The search concerns SnSeS (single layer) and asks which share of Sn replaced by Ge brings its band gap to 1.20 eV, within 0.07 eV. The answer is obtained from GLLB-SC calculations in GPAW 26.7.0. Prior to these calculations, the structures had been relaxed with PBE. Calculations are available only at 0, 25, 50, 75 and 100 %.

Initially, a run is made at 0 %. It returns 1.81 eV. A value that is too high at the very edge of the range leaves only one direction open. Accordingly, 50 % is tried next, with a result of 0.96 eV. A straight line through the last two runs reaches the target at about 36 %. The nearest available setting lies at 25 %, where the result is 1.22 eV. With this result inside the tolerance, the search is complete after three runs.